## AlAg2BS4 (I-4): search over biaxial strain in the (001) plane for a target strain normal to the plane

Task: find the biaxial strain in the (001) plane at which the strain normal to the plane of AlAg2BS4 (I-4) reached -2.28 %, within 0.20 %. Calculations were run with optB88-vdW in SIESTA. Only the settings -1.5, -0.75, +0.75 and +1.5 % were available for runs.

A first calculation at -1.5 % gave 2.26 %. Result too high. Because a crystal that is stretched in a plane usually gets thinner across it, the search moved to +0.75 %, which returned -1.16 %. Fitting a straight line to the last two runs gave about +1.49 %. The closest setting on hand, +1.5 %, was run next and gave -2.33 %. The result lay within the tolerance, so the search stopped there.